## Worked exercise: searching films that contain calcium for a given minimum direct gap

Problem: which of 16 films that contain calcium has a minimum direct gap of 2.54 eV, within 0.20 eV? We calculate the minimum direct gap one candidate at a time, with PBE in VASP 6.6.1.

Before starting, we collect the mean nearest-neighbour distance of each candidate. These results come from earlier calculations and appear in the table below.

| candidate | crystal structure | film | mean nearest-neighbour distance (Å) |
|---|---|---|---|
| CaCd2As2(11-20) | P-3m1 | 4.5 Å | 2.744 |
| CaClF(11-20) | P6_3/mmc | 5.9 Å | 2.381 |
| Na5SrCaP3(100) | I-4m2 | 5.0 Å | 2.842 |
| SrCaSi(100) | Pnma | 8.1 Å | 3.117 |
| CaSe(001) | rock salt | 5.9 Å | 2.927 |
| SrCaTeS(11-20) | R3m | 8.8 Å | 2.864 |
| CaCdF4(100) | Pmmn | 7.8 Å | 2.304 |
| CaF2(111) | fluorite | 12.7 Å | 2.381 |
| Ca2BrF3(111) | – | 13 Å, Br at the surface | 2.469 |
| Ca4AsPI2(010) | C2/m | 6.5 Å | 2.914 |
| Ba2CaMoO6(110) | Fm-3m | 6.0 Å | 2.108 |
| KCaCO3F(11-20) | P-6m2 | 5.2 Å | 1.799 |
| Ca2NCl(11-20) | P-3m1 | 3.6 Å | 2.328 |
| SrCa2Cl2F4(110) | – | 10 Å, Cl at the surface | 2.488 |
| Ca4TeCI2(010) | C2/m | 8.3 Å | 2.662 |
| SrCa2BiP(110) | P4/mmm | 12.3 Å | 2.931 |

Earlier results for films that contain calcium show a trend. Those with a larger mean nearest-neighbour distance mostly have a smaller minimum direct gap. We use this to guide the choice.

1. First we take KCaCO3F(11-20). Its minimum direct gap is 3.84 eV.
2. We are above the target. We therefore move to a larger mean nearest-neighbour distance. The candidate Ba2CaMoO6(110) has 2.108 Å and gives 2.53 eV.

This is within the tolerance. So this crystal is the one we were looking for.